## Searching among crystals of space group I-4m2 for a crystal with a chosen longitudinal speed of sound

The aim is to find which of 13 crystals of space group I-4m2 has a longitudinal speed of sound of 3.7 km/s, within 0.1 km/s, calculating one candidate at a time with PBE in VASP.

Listed here is mean nearest-neighbour distance for the candidates, as found in earlier calculations.

| candidate | mean nearest-neighbour distance (Å) |
|---|---|
| Al2Ga3Sb2As3 | 2.55 |
| LaNbSi2O8 | 1.76 |
| TaNbB2O8 | 1.58 |
| AlIn2As3 | 2.59 |
| CdHg4Te5 | 2.88 |
| LaTi2TaO8 | 1.90 |
| AlGa4Sb5 | 2.69 |
| Zn5Te2SeS2 | 2.48 |
| AlGa2Sb3 | 2.69 |
| AlIn2P3 | 2.49 |
| In3Sb2P | 2.75 |
| Ga3AsP2 | 2.41 |
| AlIn2N3 | 2.06 |

Guiding the choice is a rule from earlier results for crystals of space group I-4m2: as mean nearest-neighbour distance rises, longitudinal speed of sound mostly falls.

A first calculation on AlIn2P3 yields 5.4 km/s. Since the result is too high, CdHg4Te5 is chosen next for its larger mean nearest-neighbour distance of 2.88 Å, and it gives 2.7 km/s. Next, In3Sb2P is chosen, since its mean nearest-neighbour distance of 2.75 Å lies nearest to the 2.74 Å given by a straight line through the last two results. It gives 3.7 km/s. Being within the tolerance, this crystal concludes the search.